Which of 12 crystals of space group P-6m2 has a Fermi velocity of 1.920 ×10⁵ m/s, within 0.200 ×10⁵ m/s? We calculate the Fermi velocity for one candidate at a time, using PBE in FLEUR. Below is the known mean atomic mass for each candidate.

```
candidate,mean atomic mass (u)
AgAu2Pd,152.06
NbMoN2,54.22
Co2PI,68.94
MgCuO2,29.96
ZrNbN2,53.04
CoBC,27.25
ZrMoN2,53.80
MgPb3,161.48
Ni2SeS,57.10
GaIr2Pb,165.34
Pd2SnBi,135.13
MnCo3,57.93
```

Among crystals of space group P-6m2, a higher mean atomic mass mostly goes with a higher Fermi velocity. This is known from earlier results. It guided my choice.

Our first candidate is ZrMoN2, with a calculated Fermi velocity of 2.568 ×10⁵ m/s. This is too high. So we pick a crystal with a lower mean atomic mass: ZrNbN2, with 53.04 u. It gives 4.195 ×10⁵ m/s. ZrNbN2 did not behave as expected. Its result is further from the target. This shows that mean atomic mass is not the only factor. We keep searching. Since the result is too high, we look for a lower mean atomic mass. CoBC has 27.25 u. Its result is 1.923 ×10⁵ m/s. This is within the tolerance. So this crystal is the one, found after three runs.